The question is which biaxial strain in the (001) plane brings the volume per atom of Y2ScInN4 (Cm) to 13.442 Å³, within 0.030 Å³. Calculations with PBEsol in the unnamed code answer it. The set of possible settings is limited to -2, -1, 0, +1 and +2 %.

The first run, at 0 %, gives 13.130 Å³. The value so far is too low. It is known that stretching a crystal usually gives it more volume. This points to +1 %. The run there gave 13.289 Å³. A straight line through the last two runs reaches the target near +2.0 %. The nearest available setting is +2 %. It gives 13.441 Å³. This meets the target of 13.442 Å³ within the tolerance. The search stops after three runs.